Here we look for a crystal with a density of 4.369 g/cm³, within 0.200 g/cm³, among 11 crystals that contain antimony. One candidate at a time is calculated with PET-OMat-S using UPET.

Before starting, here is the mean atomic mass of each candidate, which is already known.

| candidate | mean atomic mass (u) |
|---|---|
| Mn2BiSbO6 (Cm) | 54 |
| Ga4SbAs2P (R3m) | 73 |
| Ga5BSb5As (Pmm2) | 87 |
| ErYNi2Sb2 (P-4m2) | 103 |
| La2BeSb2Se (P-6m2) | 102 |
| Al3Sb2As (Imm2) | 67 |
| ZnSiSbAs (Pc) | 73 |
| NaSbSeS (R3m) | 64 |
| Al4Bi2SbP (Pmm2) | 85 |
| Ga2InSbAs2 (I-4m2) | 88 |
| KLaPt2Sb2 (Pmm2) | 135 |

For crystals that contain antimony, earlier results show a common pattern: when the mean atomic mass is higher, the density is mostly higher as well. Let's use that to pick candidates.

To start, we calculate Ga2InSbAs2 and obtain 5.237 g/cm³. The value lies above the target. A crystal with a lower mean atomic mass is therefore next: Ga4SbAs2P, whose mean atomic mass is 73 u. It gives 4.915 g/cm³. That is too high, so next is a crystal with a lower mean atomic mass: NaSbSeS, at 64 u. It gives 4.266 g/cm³. That does it: NaSbSeS gives 4.266 g/cm³, within range of 4.369 g/cm³, after three runs.